Finding the biaxial strain in the (001) plane that gives ZrGe3O8 (C222) a wanted effective hole mass

At which biaxial strain in the (001) plane does the effective hole mass of ZrGe3O8 (C222) reach 2.92 mₑ, within 0.03 mₑ? We answer this with PBE calculations in CP2K 2026.2. The choice is limited to -0.5, 0, +0.5 and +1 %, the only settings at which runs can be made.

The first run, at 0 %, gives 2.87 mₑ.

The value is too low. With only one run we cannot yet tell which direction raises it, so a second run follows at +1 %: 3.15 mₑ.

Between 0 % and +1 % the result crosses the target. At +0.5 %, inside that range, it is 3.01 mₑ.

Neither 0 % nor +0.5 % lands within the tolerance, although their results lie on either side of 2.92 mₑ. Of the two, 0 % comes closest, with 2.87 mₑ. Linear interpolation suggests the target would be met at about +0.18 %.